At what thickness of a film with (010) faces does YScAlInN4 (Cm) reach a mean nearest-neighbour distance of 1.928 Å, within 0.003 Å? Calculations with PBE in the unnamed plane-wave code can answer that, as follows. The set of settings is fixed at 3.5, 5.3, 7 and 8.8 Å, and runs outside that set are not possible.

The first run, at 8.8 Å, gives 1.996 Å. The first run used a setting at one end of the range, and its value came out too high. That leaves only the settings on one side, so the next run uses 5.3 Å. It gives 1.981 Å. The last step went the right way but not far enough, so the next run is at 3.5 Å, further on. It gives 1.928 Å. This result is close enough to 1.928 Å, and the search ends after three runs.